We are looking among 10 lanthanum-doped crystals for one with a substitution energy of 0.41 eV, to within 0.09 eV. Each candidate is calculated separately with PET-OMAD-S in UPET.

From earlier calculations we already know the change in volume per atom of every candidate. Here they are:

| candidate | crystal structure | defect | change in volume (%) |
|---|---|---|---|
| YB4 | P4/mbm | La-doped, cell of 40 atoms | 1.238 |
| Lu8Te | P-62m | La-doped, cell of 27 atoms | 1.221 |
| YB2C2 | P4/mbm | La-doped, cell of 40 atoms | 1.984 |
| BaSrSi4 | P2/m | La-doped, cell of 24 atoms | -2.917 |
| K2Ag8Te3Se3 | Pmm2 | La-doped, cell of 32 atoms | -2.740 |
| Y2CoAgBi2 | R3m | La-doped, cell of 24 atoms | 1.444 |
| Ca3As2P | P-62m | La-doped, cell of 36 atoms | 0.675 |
| KAu4Sn2 | I4/mcm | La-doped, cell of 28 atoms | -1.391 |
| SrPd2As2 | I4/mmm | La-doped, cell of 25 atoms | -0.479 |
| KHg2 | Imma | La-doped, cell of 24 atoms | -3.543 |

Among lanthanum-doped crystals, a larger change in volume per atom mostly goes with a higher substitution energy, according to earlier results. This tells us where to look first.

1. The first candidate is La-doped Ca3As2P. Its substitution energy comes out as -0.58 eV.
2. Too low. The next candidate is La-doped YB2C2, with a larger change in volume per atom of 1.984 %, and it gives 1.07 eV.
3. From the two latest results, a straight line gives a change in volume per atom of roughly 1.460 %. Among those left, La-doped Y2CoAgBi2 is nearest with 1.444 %, and its result is -0.08 eV.

No crystal was found in this search. The rule we followed, read together with the values calculated so far, puts the change in volume per atom of the wanted crystal between 1.444 % and 1.984 %. We have no untried candidate in that interval, so the search stops. Of everything computed, La-doped Y2CoAgBi2 came nearest, with -0.08 eV.